**Finding the pressure that gives MgMoN2 (P6_3/mmc) a chosen band gap**

For MgMoN2 (P6_3/mmc), a band gap of 0.771 eV is targeted, with a tolerance of 0.006 eV. The pressure is varied, and each setting is calculated with PBEsol in VASP. The search is restricted to 0, 4, 8, 12 and 16 GPa, since runs are possible at these settings alone.

A first calculation is made at 16 GPa. It yields 0.861 eV.
The first run was made at an extreme setting. Its result was too high. This left only the settings on one side as candidates. The next choice was 12 GPa, which gave 0.832 eV.
A linear estimate puts the target at roughly 3.6 GPa. The nearest setting, 4 GPa, gives 0.769 eV.
The result meets the target of 0.771 eV within the tolerance. No further run is needed, and the search ends after three runs.